The task is to find, among 10 crystals that contain tungsten, a crystal with a density of states near the Fermi level of 0.255 states/eV per atom, to within 0.020 states/eV per atom, calculating one candidate at a time with PBE in Quantum ESPRESSO.

To start with, this is the volume per atom of each candidate from earlier calculations:

| candidate | structure | volume per atom (Å³) |
|---|---|---|
| Ti4WC5 | R-3m | 10.215 |
| TaW4 | Fmmm | 16.454 |
| TaNbWC3 | I4mm | 10.981 |
| AgW4 | Fmmm | 16.422 |
| Ta2WMo3 | Amm2 | 16.532 |
| TiWSi4 | F222 | 13.880 |
| AgIrW2 | Pmm2 | 15.673 |
| WP2 | Cmc2_1 | 14.904 |
| WC | WC type | 10.529 |
| WMo | R-3m | 16.361 |

We lean on earlier results for crystals that contain tungsten here, which show that those with a larger volume per atom mostly also have a higher density of states near the Fermi level. Beginning with TaNbWC3, we get a density of states near the Fermi level of 0.394 states/eV per atom. The value lies above the target. A crystal with a smaller volume per atom should help, so Ti4WC5 (10.215 Å³) is next, giving 0.243 states/eV per atom. So the search stops here, since this crystal is the one we were after, found after two runs.